The question is which of 11 point defects in crystals that contain tin has a change in volume per atom of -2.03 %, within 0.20 %. To answer it, the change in volume per atom is calculated with r2SCAN+rVV10 in VASP, one candidate after the other.

The table lists the distance to the site's neighbours of each candidate, taken from earlier calculations.

| candidate | crystal structure | defect | mean distance to neighbours (Å) |
|---|---|---|---|
| Ge4Sn | R3m | Sb-doped, cell of 30 atoms | 2.645 |
| SnS2 | CdI2 type | Ru-doped, cell of 27 atoms | 2.401 |
| HfSnS4 | P-3m1 | Fe-doped, cell of 24 atoms | 2.386 |
| ScAuSn | half-Heusler | 25% Y | 2.877 |
| SnSb2Te4 | R-3m | I-doped, cell of 28 atoms | 3.217 |
| GeSnSeS | Pm | 25% Bi | 2.904 |
| SnPbTe2 | Amm2 | Sb-doped, cell of 24 atoms | 3.087 |
| AuSn4 | Ccce | 16.7% Ag | 2.892 |
| Sn4Se3S5 | P3m1 | 8.33% Bi | 2.814 |
| WSnSe2S2 | P3m1 | Mo-doped, cell of 24 atoms | 2.532 |
| Si4SnC | P3m1 | N-doped, −1.6% biaxial strain in the (0001) plane, cell of 24 atoms | 2.161 |

Among point defects in crystals that contain tin, a larger distance to the site's neighbours mostly goes with a larger change in volume per atom, according to earlier results. The search uses this to choose the next candidate.

1. We start with Sn4Se3S5 with 8.33% Bi, which gives 0.73 %.
2. To bring the value down, the search moves to a smaller distance to the site's neighbours. With 2.386 Å, Fe-doped HfSnS4 is chosen, and it gives -2.69 %.
3. A linear estimate from the last two results places the target near a distance to the site's neighbours of 2.469 Å. The closest remaining candidate is Mo-doped WSnSe2S2 (2.532 Å), which yields 0.01 %.
4. A linear estimate based on the last two results points to a distance to the site's neighbours of about 2.422 Å, and Ru-doped SnS2, the nearest remaining candidate at 2.401 Å, yields -2.06 %.

With this result, the search has found its crystal after four runs.